The goal is a volume per atom of 16.98 Å³ for MnGa4 (Im-3m), within 0.04 Å³. We look for the biaxial strain in the (110) plane that gives it. The runs use PBEsol in the unnamed code. Nothing between the listed points is computed. The available settings are -1, 0, +1 and +2 %.

At 0 %, the first run gives 16.73 Å³. Right now we are too low. From physics, stretching a crystal usually gives it more volume. So the next run should use +1 %. That run gives 16.97 Å³. This meets the target 16.98 Å³ within the tolerance. No more runs are needed.